### A target maximum zone-centre phonon frequency without LO shift among crystals that contain indium

For a set of 17 crystals that contain indium, the task is to find one with a maximum zone-centre phonon frequency without LO shift of 327.4 cm⁻¹, within 3.0 cm⁻¹. Candidates are calculated one by one with GFN1-xTB in tblite 0.8.0. Earlier calculations provide the bulk modulus of each candidate, as listed below.

| candidate | structure | bulk modulus (GPa) |
|---|---|---|
| In6AsP5 | Pm | 65.3 |
| Al2In3As3P2 | R3m | 62.3 |
| In6As5P | Cm | 55.1 |
| In4As2PN | I-4 | 60.3 |
| AlIn2P3 | I-4m2 | 70.1 |
| Al2In3P5 | I-4m2 | 69.9 |
| GaInAsP | P3m1 | 64.5 |
| In8As5P3 | P2 | 57.7 |
| In3TlAs3P | Amm2 | 52.1 |
| Ga2InP3 | P3m1 | 71.1 |
| In6SbAs3P2 | Cm | 56.0 |
| In3As2P | P6_3mc | 57.9 |
| In4AsP3 | Amm2 | 63.7 |
| Al2InAuP4 | Pmm2 | 74.1 |
| In3TlAs4 | P3m1 | 49.1 |
| In7As6P | R3 | 54.5 |
| GaIn5BiP5 | Pmm2 | 62.3 |

The next candidate was chosen using a trend from earlier results for crystals that contain indium: a higher bulk modulus mostly goes with a higher maximum zone-centre phonon frequency without LO shift.

The first calculation, for In8As5P3, gives 336.3 cm⁻¹. Because this is too high, we move to a lower bulk modulus and calculate In6SbAs3P2, whose bulk modulus is 56.0 GPa. This gives 336.3 cm⁻¹. This is too high, so a crystal with a lower bulk modulus is next: In7As6P, whose bulk modulus is 54.5 GPa. It gives 325.6 cm⁻¹. This crystal meets the target within the tolerance, which ended the search after three runs.